One at a time, candidates from 12 crystals that contain aluminium are calculated with AM05 in SIESTA, until one shows a density of states near the Fermi level of 0.386 states/eV per atom within 0.020 states/eV per atom. Structural relaxation was done beforehand with PBE, a different method from that of the calculations themselves.

Already available for all candidates is the mean atomic mass, listed here:

| candidate | structure | mean atomic mass (u) |
|---|---|---|
| Al2BiP | R3m | 73.5 |
| Al2CoCu | R3m | 44.1 |
| Cr2AlC | P6_3/mmc | 35.7 |
| Al4Ni3 | C2/m | 40.6 |
| Al2Pd | antifluorite | 53.5 |
| Al4CoAg | R-3m | 45.8 |
| Mn3Zn2Al | P4/mmm | 53.8 |
| AlPd3Pb2 | R-3m | 126.8 |
| AlNiCu | Cm | 49.7 |
| Y2AlGe2Sn | C2/m | 78.1 |
| ZnAl4Pd | I422 | 46.6 |
| Ti3AlSi | Pm-3m | 39.7 |

In earlier results for crystals that contain aluminium, mean atomic mass and density of states near the Fermi level have mostly moved in opposite directions, a higher mean atomic mass going with a lower density of states near the Fermi level. This helps decide which candidate to try. The calculation for Al2CoCu, the first candidate, gives 0.796 states/eV per atom. Too high, so Y2AlGe2Sn is tried next, with a higher mean atomic mass of 78.1 u. Its result is 0.404 states/eV per atom. Since the value is within the tolerance, this crystal is the answer, and no further crystals need to be checked.